Target: a mean nearest-neighbour distance of 2.7060 Å for AgAuTe (Cmcm), within 0.0007 Å. Setting varied: strain along [001] under uniaxial stress. Method: PBEsol in VASP 6.6.1. Values are available at -4.5, -3, -1.5 and 0 %. Other settings have no entries.

We start at −1.5 %. This gives 2.6994 Å. Too low. A single run gives no direction, so we try −4.5 %. The result is 2.7062 Å. The result is within the tolerance, so no further run is needed. Interpolating between the runs gives about −4.41 % for exactly 2.7060 Å.